Which biaxial strain in the (001) plane gives Ba2TiSnO6 (Fm-3m) a mean nearest-neighbour distance of 2.172 Å, within 0.002 Å? Runs with SevenNet-l3i5 in SevenNet are carried out until this is settled. The setup permits calculations at -2.25, -1.5, -0.75 and 0 %, and no other values can be chosen.

A first calculation is made at −0.75 %. The result is 2.184 Å. Because the current value is too high and stretching a crystal usually moves its atoms apart, the setting is moved accordingly. The run at −1.5 % gives 2.173 Å. At −1.5 % the value of 2.173 Å is close enough to the target, and the search is complete.